# Finding the biaxial strain in the (001) plane that gives Nb3CN2 (Pmmn) a chosen volume per atom

For Nb3CN2 (Pmmn), we look for the biaxial strain in the (001) plane at which the volume per atom equals 10.84 Å³ within 0.02 Å³. Each run uses PBE in VASP 6.6.1. The calculations cover only the settings -3, -2, -1 and 0 %.

The first run, at 0 %, gives 10.97 Å³. The value so far is too high. Since stretching a crystal usually gives it more volume, the next run moves to -1 %, which gives 10.85 Å³. This lies within the tolerance, and the search ends after two runs.